**Finding the biaxial strain in the (0001) plane that gives Al2PN (P3m1) the wanted in-plane stress**

The question was which biaxial strain in the (0001) plane brings the in-plane stress of Al2PN (P3m1) to 4.82 GPa, give or take 0.50 GPa. I answered it with PBEsol runs in VASP 6.6.1. The calculations can only be done at -2.4, -1.2, +1.2 and +2.4 %, so those are the values to pick from.

I started at -2.4 %. That gave -5.47 GPa. The value so far is too low. We know that more stretching needs more tensile stress. So I tried -1.2 % next. It gives -2.46 GPa. From the last two runs, a linear estimate gives roughly +1.7 %. So I ran +1.2 %, the nearest setting. That gave 2.72 GPa. A linear estimate from the last two runs puts the target near +2.2 %. I used +2.4 %, the closest setting available. The result was 5.17 GPa. This lies within the tolerance of the target. The search took four runs.